The aim is to identify, among 11 crystals of four elements, a crystal with a Young's modulus within 10 GPa of 184 GPa. The Young's modulus is obtained with PET-OMAD-S in UPET 0.3.1 for a single candidate at a time.

The mean nearest-neighbour distance of each candidate, known from earlier calculations, is listed in the table below.

```
candidate   structure  mean nearest-neighbour distance (Å)
HfWCN            P3m1                               2.2050
Ta2Nb2VN5       P-6m2                               2.1764
Nb3V3CN5           Cm                               2.0862
YTaGa3Ag3       P-4m2                               2.8373
TaNb2Al7Cu         Cm                               2.6708
TiNbCN          I-4m2                               2.1315
Si3GeSnC3         R3m                               1.9819
Zn3BeSeS3        P3m1                               2.2498
B5SbAsP3          R3m                               1.9973
LiIn2BiS2       I-4m2                               2.5345
Al5GaAs5P          Pm                               2.4276
```

The choice follows a trend seen in earlier results for crystals of four elements, in which a larger mean nearest-neighbour distance mostly goes with a lower Young's modulus.

The first candidate is HfWCN, for which the Young's modulus comes out as 431 GPa.

A larger mean nearest-neighbour distance is called for, as the last value was too high. For TaNb2Al7Cu, with a mean nearest-neighbour distance of 2.6708 Å, the calculation gives 190 GPa.

Since this result is within the tolerance, the crystal in question is the one looked for.